Which of 8 crystals of space group Cmc2_1 has a minimum direct gap of 7.21 eV, within 0.20 eV? The minimum direct gap is calculated with HSE06@PBE in GPAW, one candidate at a time. Structural relaxation was done in advance, with PBE+D3(BJ).

The mean atomic mass of every candidate is already known and is listed below.

| candidate | mean atomic mass (u) |
|---|---|
| In2Te5 | 123.95 |
| HfGeTe4 | 126.92 |
| SiP | 29.53 |
| H2O | 6.00 |
| AlHO2 | 15.00 |
| SnO | 67.35 |
| BrF3 | 34.22 |
| AsH4F | 16.33 |

Previous results on crystals of space group Cmc2_1 indicate that the minimum direct gap is mostly smaller when the mean atomic mass is higher. This trend directs the search. Run 1: H2O, with a minimum direct gap of 7.56 eV. The result exceeds the target. Next comes AlHO2, whose mean atomic mass is higher at 15.00 u. Result: 7.23 eV. The crystal meets the criterion, so no further candidate is needed. Total: two runs.